Which of 13 crystals that contain vanadium has a density of 4.21 g/cm³, within 0.20 g/cm³? The density is calculated with PBEsol in GPAW, one candidate at a time. The mean atomic mass of each candidate is already known and listed below.

| candidate | mean atomic mass (u) |
|---|---|
| V3WSi2Ge2 (Pm) | 67.3 |
| Ta3V7Si6 (P-62m) | 66.7 |
| Nb3V3Si2 (R32) | 61.0 |
| VMo3N4 (P-3m1) | 49.4 |
| Ti3VSi4 (Pmmm) | 38.4 |
| VPd2 (Immm) | 87.9 |
| ScV (CsCl type) | 47.9 |
| TiVGe (P-62m) | 57.1 |
| NaVCuO4 (Cmcm) | 28.8 |
| V3Mo (P4/mmm) | 62.2 |
| VAlFeCo (F-43m) | 48.2 |
| HfVSi (P4/nmm) | 85.8 |
| Ti3V3GaGe (R3) | 54.8 |

For crystals that contain vanadium, earlier results indicate that the density is mostly higher where the mean atomic mass is higher. The choice of candidates follows this trend.

Candidate 1, Ti3VSi4, yields 4.61 g/cm³.

Since the value is above the target, the next candidate has a lower mean atomic mass: NaVCuO4 at 28.8 u, giving 4.06 g/cm³.

This crystal fits the requirement within the tolerance, which completes the search after two runs.